Identifying a crystal of specified electron affinity among films that contain selenium

The question addressed is which of 14 films that contain selenium reaches an electron affinity of 4.389 eV, within 0.040 eV. The electron affinity is obtained candidate by candidate from PBEsol calculations in Quantum ESPRESSO 7.5. For each candidate, the mean nearest-neighbour distance is available from earlier calculations. The values are as follows.

| candidate | crystal structure | film | mean nearest-neighbour distance (Å) |
|---|---|---|---|
| Pb3Te2Se(10-10) | P-3m1 | 15.5 Å | 3.0129 |
| Rb2Se(111) | antifluorite | 9.2 Å | 3.4378 |
| Hg2SeS(11-20) | P3m1 | 6.4 Å | 2.5089 |
| PdSeS(010) | P2_1/c | 5.7 Å | 2.2620 |
| Cd2Hg2Te3Se(11-20) | P3m1 | 4.5 Å | 2.6741 |
| Zn4CdSeS4(11-20) | R3m | 7.8 Å | 2.3055 |
| Hg5Se2S3(11-20) | R3m | 4.2 Å | 2.4737 |
| GePb4Te4Se(11-20) | R3m | 6.6 Å | 2.8386 |
| ZnCdSe2(11-20) | R3m | 8.3 Å | 2.4536 |
| Cd3HgTe3Se(11-20) | R3m | 4.5 Å | 2.6846 |
| ZnCd2SeS2(010) | Imm2 | 18.2 Å | 2.3996 |
| MgCd4Te3Se2(100) | I-4m2 | 9.0 Å | 2.6696 |
| Cd5TeSeS3(11-20) | R3m | 8.5 Å | 2.5320 |
| HgSe(10-10) | P3_121 | 6.1 Å | 2.5217 |

The choice of candidates is guided by earlier results for films that contain selenium, in which a larger mean nearest-neighbour distance mostly accompanies a smaller electron affinity. The first calculation, for Cd3HgTe3Se(11-20), gives 3.615 eV. The value is below the target. A smaller mean nearest-neighbour distance is therefore sought, and Zn4CdSeS4(11-20) (2.3055 Å) is calculated next, giving 3.876 eV. This is too low, so a crystal with a smaller mean nearest-neighbour distance is taken next. The choice is PdSeS(010), with a mean nearest-neighbour distance of 2.2620 Å, and it gives 4.682 eV. No untried candidate has a mean nearest-neighbour distance between 2.2620 Å and 2.3055 Å, which is the range indicated by the results so far and by the rule guiding the search. The search is therefore closed after three runs. The closest result was 4.682 eV, for PdSeS(010).